### Locating a wanted effective hole mass among crystals of three elements

Among 10 crystals of three elements, the aim is to find a crystal with an effective hole mass of 0.951 mₑ, within 0.030 mₑ. The calculations use GLLB-SC in GPAW and treat one candidate at a time. All structures used here had first been relaxed with r2SCAN. Values of the band gap for all candidates come from earlier calculations and are shown here.

| candidate | structure | band gap (eV) |
|---|---|---|
| AlB2N3 | Cmc2_1 | 7.01 |
| PbBrCl | P4/nmm | 4.56 |
| BeHgS2 | R3m | 1.85 |
| MgHgS2 | R3m | 1.83 |
| HfZnN2 | R-3m | 3.10 |
| SrMgTe2 | R-3m | 3.45 |
| MgHCl | P6_3/mmc | 6.69 |
| Si10GeSn | Cm | 0.85 |
| Ge4SnTe5 | Cm | 0.69 |
| Ga2HgS4 | Ama2 | 1.71 |

Among crystals of three elements, a larger band gap has mostly gone with a larger effective hole mass in earlier results, and the search uses this as a guide.

Starting with Ga2HgS4, the calculation gives 0.546 mₑ.

The result is too low. Turning to a larger band gap, the next candidate is SrMgTe2 (3.45 eV), which gives 0.384 mₑ.

The rule of thumb does not hold for SrMgTe2, whose result moved away from the target. Other factors besides the band gap play a part, and the search goes on. With the value too low, a candidate with a larger band gap follows. AlB2N3, whose band gap is 7.01 eV, gives 0.947 mₑ.

The search ends here, as this crystal is the one that was looked for.